It is to be found which of 10 tin-doped crystals reaches a change in volume per atom of 5.5 % to within 0.2 %. For this, r2SCAN calculations in VASP are run on one candidate at a time. Below, the candidates are listed together with their distance to the site's neighbours, known from earlier calculations.

```
candidate   crystal structure                      defect  mean distance to neighbours (Å)
Mg2Ag                  I4/mmm  Sn-doped, cell of 27 atoms                           3.1935
AlIn3As2P2               Cmm2  Sn-doped, cell of 32 atoms                           2.7038
Ga3Sb2As                I-4m2  Sn-doped, cell of 30 atoms                           2.6370
GaHO2                  Pmn2_1  Sn-doped, cell of 32 atoms                           2.1662
MgZnO2                   P3m1  Sn-doped, cell of 36 atoms                           2.2396
GaInTe2                  R-3m  Sn-doped, cell of 28 atoms                           3.0928
MnGa2S4                   I-4  Sn-doped, cell of 35 atoms                           2.5635
Al3InNi4                Im-3m  Sn-doped, cell of 32 atoms                           2.5266
Ti2SbP               P6_3/mmc  Sn-doped, cell of 32 atoms                           2.8400
LaCoO3                   R-3c  Sn-doped, cell of 40 atoms                           2.0375
```

The selection is guided by a trend seen in earlier results for tin-doped crystals: where the distance to the site's neighbours is larger, the change in volume per atom is mostly smaller. A first calculation was made for Sn-doped Ga3Sb2As, giving 1.4 %. To bring the result up, a candidate with a smaller distance to the site's neighbours is needed. The next calculation is for Sn-doped LaCoO3, with a distance to the site's neighbours of 2.0375 Å, and gives 5.4 %. The result matches the target, 5.5 %, and this crystal is accepted. The search is completed after two runs.